## Target density of states near the Fermi level: candidates from crystals that contain sulfur

Runs with LDA in VASP are made on 10 crystals that contain sulfur, one candidate at a time, to find one with a density of states near the Fermi level of 0.654 states/eV per atom to within 0.020 states/eV per atom. These runs used structures relaxed previously with PBEsol.

Each candidate's mean atomic mass is already on hand and is given in the table below.

```json
[
  {"candidate": "TaSbS5", "structure": "I4mm", "mean atomic mass (u)": 66.14},
  {"candidate": "Sr2CdTeS6", "structure": "I4/m", "mean atomic mass (u)": 60.76},
  {"candidate": "Mn2PdSe2S", "structure": "P3m1", "mean atomic mass (u)": 67.72},
  {"candidate": "NbVS4", "structure": "Cmmm", "mean atomic mass (u)": 45.35},
  {"candidate": "LaYCuS4", "structure": "I4mm", "mean atomic mass (u)": 59.94},
  {"candidate": "TaVS5", "structure": "I4mm", "mean atomic mass (u)": 56.03},
  {"candidate": "Sr2CdWS6", "structure": "I4/m", "mean atomic mass (u)": 66.39},
  {"candidate": "MnS", "structure": "NiAs type", "mean atomic mass (u)": 43.50},
  {"candidate": "Mn2NiS4", "structure": "C2/m", "mean atomic mass (u)": 42.40},
  {"candidate": "CaTi2S4", "structure": "C2/m", "mean atomic mass (u)": 37.72}
]
```

For crystals that contain sulfur, earlier data show a lower density of states near the Fermi level mostly accompanying a higher mean atomic mass. That trend informs which candidate comes next. The first candidate is TaSbS5, and its density of states near the Fermi level comes out as 0.418 states/eV per atom. That is too low, so a crystal with a lower mean atomic mass is next: TaVS5, whose mean atomic mass is 56.03 u. It gives 0.589 states/eV per atom. Below target, hence a candidate with a lower mean atomic mass: NbVS4, with 45.35 u, giving 0.655 states/eV per atom. That is the one. Three runs in all.